## Selecting from crystals of space group R-3 that contain oxygen a crystal of given density

Which of 10 crystals of space group R-3 that contain oxygen attains a density of 6.0 g/cm³, within a tolerance of 0.1 g/cm³? Candidates are calculated in turn, at the PBEsol level in GPAW 26.7.0. The table below gives the mean atomic mass of each candidate, which is known in advance.

| candidate | mean atomic mass (u) |
|---|---|
| CaHgC2O6 | 36.1 |
| MgSiO3 | 20.1 |
| HfCu2WO6 | 58.5 |
| ZrCu2WO6 | 49.8 |
| TiCu2WO6 | 45.5 |
| GePbB2O6 | 39.7 |
| TiZnO3 | 32.2 |
| TiNiO3 | 30.9 |
| CdFeC2O6 | 28.8 |
| KSbO3 | 41.8 |

Which candidate to try is decided with reference to crystals of space group R-3 that contain oxygen, for which earlier work shows that a higher mean atomic mass is mostly accompanied by a higher density.

First in line is TiCu2WO6, with a calculated density of 7.3 g/cm³.

As the result exceeds the target, the next candidate should have a lower mean atomic mass. CaHgC2O6, with 36.1 u, yields 4.9 g/cm³.

Of the candidates not yet calculated, GePbB2O6, with a mean atomic mass of 39.7 u, lies nearest to the linear estimate of 40.4 u. It gives 6.0 g/cm³.

The target of 6.0 g/cm³ is matched to within the tolerance, and the search among the crystals stops here.